The task is to pick out, among 11 crystals of three elements, one with a minimum direct gap of 7.145 eV, within 0.200 eV. Each candidate is calculated in turn with QSGW in VASP. The geometry of each crystal came from an earlier relaxation with PBEsol, a method other than the one used for the values here. The mean atomic mass of all candidates is already available and is shown below.

| candidate | mean atomic mass (u) |
|---|---|
| ScNbF8 (Amm2) | 29.0 |
| Ga3AsP2 (P3m1) | 57.7 |
| AlBN2 (P3m1) | 16.5 |
| InBN2 (P3m1) | 38.4 |
| LiTaO3 (R3c) | 47.2 |
| GaBN2 (P3m1) | 27.1 |
| CsNa2As (Heusler) | 63.5 |
| Si3SnO8 (Cmmm) | 27.6 |
| CsNa2P (Heusler) | 52.5 |
| B4AsP3 (I-42m) | 26.4 |
| LiTaSe3 (R3c) | 85.0 |

The choice is guided by a trend seen in earlier results for crystals of three elements: those with a higher mean atomic mass mostly have a smaller minimum direct gap.

1. For CsNa2As, the first crystal tried, the result is 2.119 eV.
2. That is too low, so the next candidate should have a lower mean atomic mass: Si3SnO8, with 27.6 u. It gives 7.098 eV.

With that, the target of 7.145 eV is met within the tolerance, and the search has found its crystal after two runs.